The net spin moment per atom of crystals of space group Pmmm and the search for a target value

Among 9 crystals of space group Pmmm, we looked for a net spin moment per atom of 0.423 μB, within 0.040 μB. The net spin moment per atom was computed with WC in SIESTA for one candidate at a time. All structures were first relaxed with PBE.

The candidates and their density of states near the Fermi level, taken from earlier calculations, are given below.

\begin{tabular}{lr}
\hline
candidate & DOS within 0.2 eV of the Fermi level (states/eV per atom) \\
\hline
FeNi2Pt & 1.039 \\
MnNi2Pt & 1.219 \\
FeCoNiPd & 0.791 \\
CoNi2Pt & 1.240 \\
FeNiPdPt & 0.795 \\
FeCoNiRe & 1.356 \\
Fe2NiPt & 0.646 \\
Co2PdPt & 1.263 \\
MnNi3 & 1.217 \\
\hline
\end{tabular}

The choice of candidates followed a trend from earlier results for crystals of space group Pmmm. In these, the net spin moment per atom mostly falls as the density of states near the Fermi level rises.

1. The first candidate is Fe2NiPt. Its net spin moment per atom is 1.670 μB.
2. To lower the result, we chose Co2PdPt, whose density of states near the Fermi level is higher (1.263 states/eV per atom). This gives 1.146 μB.
3. The value is too high. The next candidate, FeCoNiRe, has a higher density of states near the Fermi level of 1.356 states/eV per atom and gives 0.303 μB.

The search ended without a match. From the results so far and the search rule, the wanted crystal should have a density of states near the Fermi level between 1.263 states/eV per atom and 1.356 states/eV per atom. None of the untried candidates lies in this range. The closest result was that of FeCoNiRe, with 0.303 μB.